## Finding the biaxial strain in the (0001) plane that gives ZrSiC2 (P6_3mc) the wanted effective hole mass

We want to find the biaxial strain in the (0001) plane that brings the effective hole mass of ZrSiC2 (P6_3mc) to 0.86 mₑ, within 0.01 mₑ. The effective hole mass is calculated with LDA, using GPAW 26.7.0. Before these calculations, the structures were relaxed with PBE. Runs are possible at -0.75, 0, +0.75 and +1.5 % and at no other setting.

The first run, at 0 %, gives 0.74 mₑ. The value is below the target. With only one run it is not yet clear which direction raises it, so the next run is at +0.75 %, which gives 0.80 mₑ. The straight line through the last two points crosses the target at about +1.50 %. Running at +1.5 %, the closest available setting, gives 0.86 mₑ. With this result inside the tolerance, the search for 0.86 mₑ is complete after three runs.

All of the runs described above appear in the table below, listed in order of execution.

| strain (%) | hole mass (mₑ) |
|---|---|
| 0 | 0.74 |
| 0.75 | 0.80 |
| 1.5 | 0.86 |